Task: among 10 crystals of space group C2/m that contain platinum, find one with a maximum atomic spin moment of 2.705 μB to within 0.090 μB. Candidates are calculated one after another with PBE in the unnamed code. Below is the mean nearest-neighbour distance per candidate, as found in earlier calculations.

| candidate | mean nearest-neighbour distance (Å) |
|---|---|
| Fe2NiPt | 2.56 |
| NiPt | 2.60 |
| Fe3Ni2Pt | 2.56 |
| VCrPt4 | 2.69 |
| Al3CoNiPt | 2.50 |
| Fe3NiPt2 | 2.62 |
| Fe2CoNi3Pt2 | 2.58 |
| Mn2Fe2CoNiPt2 | 2.62 |
| Ni12PdPt2 | 2.49 |
| Ni5Pt | 2.53 |

Earlier results for crystals of space group C2/m that contain platinum show that those with a larger mean nearest-neighbour distance mostly have a larger maximum atomic spin moment, which helps pick the next candidate.

1. Run 1 is Mn2Fe2CoNiPt2, and the maximum atomic spin moment comes out as 3.303 μB.
2. Since the value exceeds the target, the next candidate is Fe2CoNi3Pt2, whose mean nearest-neighbour distance is smaller at 2.58 Å. Its result is 2.954 μB.
3. Too high, so we chose Fe2NiPt, with a smaller mean nearest-neighbour distance of 2.56 Å. It gives 2.788 μB.

This is the crystal we were looking for, found after three runs.